Finding the share of Hf replaced by Zr at which Hf3CN2 (P2_1/m) reached a chosen density

Using PBEsol in VASP 6.6.1, we searched for the share of Hf replaced by Zr at which the density of Hf3CN2 (P2_1/m) came to 7.13 g/cm³, within 0.30 g/cm³. Runs were possible only at the settings 0, 33.3, 50, 83.3 and 100 %, so the calculations were limited to these values.

At 50 %, the first calculation gave 10.35 g/cm³.

The value was above the target. Since one run could not show the direction, a second run was made at 0 %, which gave 13.69 g/cm³.

From a straight line through the two most recent runs, the target lay at about 98 %. The next run was made at 100 %, the nearest available setting, and gave 7.15 g/cm³.

As this was close enough to 7.13 g/cm³, the search was finished.